Consider CaF2 (fluorite). Calculations with HSE06 in the unnamed code are used to find the biaxial strain in the (110) plane at which its density equals 3.29 g/cm³, to within 0.01 g/cm³. In this exercise the calculations can be carried out only at the settings -3, -1.5, 0, +1.5 and +3 %, so the answer must be chosen from among these values.

Our first run is made at 0 %, and it gives 3.17 g/cm³. So far the value is too low. Since stretching a crystal usually lowers its density, the next setting should lie on the side that corrects this, and we therefore try −1.5 %, which gives 3.23 g/cm³. A linear estimate from the last two points puts the target at roughly −3.0 %, so the next run is at −3 %, the nearest setting we can use. It yields 3.29 g/cm³. The result is within the tolerance of the target, so we stop here, having made three runs.